Searching crystals of space group I-42d for a crystal with the wanted band gap

The task is to find, among 10 crystals of space group I-42d, one whose band gap is 0.666 eV, within 0.070 eV. I calculate candidates one by one with HSE06 in VASP 6.6.1.

We already have the mean nearest-neighbour distance for every candidate from earlier calculations. They are:

| candidate | mean nearest-neighbour distance (Å) |
|---|---|
| ZnSnAs2 | 2.5163 |
| ZnGeSb2 | 2.6471 |
| MgSiAs2 | 2.4210 |
| CaSiAs2 | 2.4922 |
| Ga2SiSe | 2.4290 |
| SrSiAs2 | 2.5430 |
| AlAgSe2 | 2.4659 |
| TlAgS2 | 2.5499 |
| ZnP2C | 1.8186 |
| AlAgS2 | 2.3377 |

Earlier results for crystals of space group I-42d show that those with a larger mean nearest-neighbour distance mostly have a smaller band gap, and I use that to guide the choice.

1. For TlAgS2, the first candidate, the band gap comes out at 0.556 eV.
2. Since the result lies below the target, I pick ZnSnAs2, whose mean nearest-neighbour distance is smaller at 2.5163 Å. It gives 0.703 eV.

This lies within the tolerance, so the search ends with this crystal after two runs.